At which biaxial strain in the (100) plane does the electronic permittivity of HfO2 (P4_2/nmc) reach 5.21, within 0.01? We answer this with PBEsol calculations in the unnamed code. The choice is limited to -2.4, -1.2, 0, +1.2 and +2.4 %, the only settings at which runs can be made.

A first run at 0 % gives 5.18.
Too low. To learn which way to move, we run a second time at −1.2 % and get 5.21.
This meets the target within the tolerance, and the search ends.